Films with (10-10) faces screened by ionisation energy

The aim was to find which of 8 films with (10-10) faces had an ionisation energy of 6.15 eV, within 0.06 eV. The ionisation energy was calculated for one candidate at a time with HSE06 in the unnamed code. Before these calculations, all structures were relaxed with r2SCAN. Earlier calculations had already given the band gap for every candidate, as shown in the following table.

```json
[
  {"candidate": "GaIn5N6(10-10)", "crystal structure": "P31m", "film": "15.6 Å", "band gap (eV)": 1.2},
  {"candidate": "Ge(10-10)", "crystal structure": "P6_3/mmc", "film": "6.9 Å, H-capped", "band gap (eV)": 1.7},
  {"candidate": "Sc2InN3(10-10)", "crystal structure": "P-3m1", "film": "8.4 Å", "band gap (eV)": 0.8},
  {"candidate": "CdCN2(10-10)", "crystal structure": "R-3m", "film": "6.1 Å", "band gap (eV)": 1.6},
  {"candidate": "AlP(10-10)", "crystal structure": "wurtzite", "film": "13.4 Å", "band gap (eV)": 2.5},
  {"candidate": "ThNa2F6(10-10)", "crystal structure": "P-62m", "film": "15.6 Å", "band gap (eV)": 8.5},
  {"candidate": "MoBiF6(10-10)", "crystal structure": "R-3", "film": "4.9 Å", "band gap (eV)": 3.2},
  {"candidate": "In6SbAs2P3(10-10)", "crystal structure": "P31m", "film": "13.0 Å", "band gap (eV)": 1.5}
]
```

For films with (10-10) faces, earlier results indicated that the ionisation energy is mostly higher where the band gap is larger. This was used to pick candidates.

The search began with Ge(10-10), whose ionisation energy came out as 4.84 eV.

Being too low, this pointed to a crystal with a larger band gap. The choice was MoBiF6(10-10), with 3.2 eV, and it gave 6.34 eV.

A straight line through the last two results put the target at a band gap of about 3.0 eV. Of the crystals left, AlP(10-10) came nearest (2.5 eV), and it gave 6.16 eV.

This was the crystal that had been looked for, and the search ended after three runs.